## A search over crystals of space group P3m1 that contain ruthenium for a chosen value of density of states near the Fermi level

Our task is to find, among 13 crystals of space group P3m1 that contain ruthenium, a crystal whose density of states near the Fermi level is 0.51 states/eV per atom, within 0.03 states/eV per atom. Each candidate is calculated in turn with PBEsol, using VASP 6.6.1. The mean nearest-neighbour distance of each candidate is known from earlier calculations and is listed below.

| candidate | mean nearest-neighbour distance (Å) |
|---|---|
| CoPdRuSi6 | 2.3455 |
| NbRuN | 2.0943 |
| CoNiRu2 | 2.4885 |
| VCrRu2N4 | 2.0225 |
| Al4Ni3Cu2Ru | 2.3908 |
| Ir3Ru4Re | 2.6425 |
| CrRu2WN4 | 2.0336 |
| Al4Ni2Ru2Mo | 2.4007 |
| NiIr2Ru | 2.5648 |
| CoPtRuSi6 | 2.3448 |
| Al6CoNiRu | 2.4341 |
| TaCo3Ru2 | 2.5016 |
| TaRuN2 | 1.9700 |

We let earlier results for crystals of space group P3m1 that contain ruthenium guide the choice. In those, a larger mean nearest-neighbour distance mostly came with a higher density of states near the Fermi level. We begin with CoPdRuSi6, for which the calculation gives 0.35 states/eV per atom. The value lies below the target. Moving to a larger mean nearest-neighbour distance, we calculate CoNiRu2, whose mean nearest-neighbour distance is 2.4885 Å, and get 1.21 states/eV per atom. The last two results, joined by a straight line, reach the target at a mean nearest-neighbour distance of roughly 2.3721 Å. Al4Ni3Cu2Ru, with 2.3908 Å, is the nearest candidate left, and its result is 0.49 states/eV per atom. The search is finished, since this crystal comes close enough to 0.51 states/eV per atom. It took three runs.